Sought: a crystal among 10 crystals of three elements whose maximum zone-centre phonon frequency without LO shift is 614 cm⁻¹, within 10 cm⁻¹. The maximum zone-centre phonon frequency without LO shift is obtained with MACE-MPA-0 in MACE, for one candidate at a time.

Earlier calculations provide the mean nearest-neighbour distance of every candidate. The values are shown below.

\begin{tabular}{lrr}
\hline
candidate & structure & mean nearest-neighbour distance (Å) \\
\hline
Ge3Sn2C & P3m1 & 2.309 \\
Eu2MgO3 & Immm & 2.313 \\
Mn2Ni9Pt & P4/mmm & 2.532 \\
Pt3P2Se2 & I2\_13 & 2.302 \\
VW2Si6 & C2/m & 2.554 \\
TiAlCo & I4mm & 2.519 \\
RuPbO3 & cubic perovskite & 2.168 \\
NbVO4 & P-4m2 & 2.037 \\
RbFe2Bi2 & I4/mmm & 2.850 \\
Ni2SiGe & P2\_1/m & 2.313 \\
\hline
\end{tabular}

Among crystals of three elements, a larger mean nearest-neighbour distance has mostly been found together with a lower maximum zone-centre phonon frequency without LO shift in earlier results, and the selection was guided accordingly.

First, Pt3P2Se2 is calculated, giving a maximum zone-centre phonon frequency without LO shift of 415 cm⁻¹.

The last value lies below the target. Moving to a smaller mean nearest-neighbour distance, NbVO4 (2.037 Å) is calculated, and 616 cm⁻¹ is obtained.

The target 614 cm⁻¹ is thereby met, so this crystal was taken as the one looked for.